## Screening of crystals of space group R-3m for a given Young's modulus

The question is which of 8 crystals of space group R-3m has a Young's modulus of 161 GPa, within 4 GPa. The Young's modulus is calculated for one candidate at a time with MACE-MPA-0 in MACE.

The following table gives, for each candidate, the volume per atom taken from earlier calculations.

```
candidate   volume per atom (Å³)
Ti4FeCoIr2                  14.3
Y2CO                        15.6
HoScSb2                     27.4
Mg2SeS                      19.2
Al4InN5                      9.3
ZrMoN2                      11.3
KSbO2                       17.3
MnCdTe2                     26.7
```

Earlier results for crystals of space group R-3m show that those with a larger volume per atom mostly have a lower Young's modulus. This guides the choice of candidates.

The first crystal taken up is KSbO2, and its Young's modulus is found to be 84 GPa. Because the result lies below the target, the choice falls on a crystal with a smaller volume per atom, namely ZrMoN2 (11.3 Å³). The calculated value is 189 GPa. On a linear estimate from the last two results, the target corresponds to a volume per atom of about 12.9 Å³. The nearest remaining candidate is Ti4FeCoIr2, with 14.3 Å³. It gives 160 GPa. This satisfies the tolerance, so the crystal is the one sought. The search required three runs in total.